For NaH (rock salt), the pressure that gives a volume per atom of 13.67 Å³ within 0.20 Å³ is determined with PBEsol, using VASP. No settings other than 0, 3, 6 and 12 GPa can be used for runs.

The search is started at 3 GPa, where 12.41 Å³ is obtained. Because pressure lowers the volume per atom, and the value so far is too low, the search was moved to 0 GPa. A value of 13.75 Å³ was found. The tolerance is met, and the search is concluded after two runs. An interpolation between the runs gives about 0.18 GPa for exactly 13.67 Å³.